Target: a work function of 4.566 eV, within 0.040 eV, for one of 11 films with (11-20) faces that contain copper. Calculations are done one at a time with PBEsol in GPAW 26.7.0. Each candidate already has a calculated mean nearest-neighbour distance. These are:

| candidate | crystal structure | film | mean nearest-neighbour distance (Å) |
|---|---|---|---|
| SrGaCu2(11-20) | R-3m | 6.4 Å | 2.59 |
| CoCuSi4(11-20) | R-3m | 3.9 Å | 2.31 |
| ZnCuTeS(11-20) | R3m | 5.7 Å | 2.30 |
| InCuAgSn(11-20) | P3m1 | 4.3 Å | 2.60 |
| Al3CuAg(11-20) | P3m1 | 6.3 Å | 2.54 |
| ZnCuS2(11-20) | P3m1 | 7.3 Å | 2.21 |
| CoCu(11-20) | R-3m | 7.4 Å | 2.38 |
| Al5Ga2Cu7(11-20) | – | 10 Å, Ga at the surface | 2.48 |
| CuAu2Pd3(11-20) | – | 8 Å, Cu at the surface | 2.58 |
| CuAuSnBi(11-20) | P3m1 | 8.7 Å | 2.66 |
| AlCu(11-20) | R-3m | 4.1 Å | 2.55 |

Earlier results for films with (11-20) faces that contain copper show that those with a larger mean nearest-neighbour distance mostly have a smaller work function. This guides the choice. Starting with ZnCuS2(11-20), the work function comes out at 5.861 eV. The result is above target. Next comes Al3CuAg(11-20), whose mean nearest-neighbour distance is larger at 2.54 Å, and it gives 4.548 eV. Match found. The search ends with this crystal.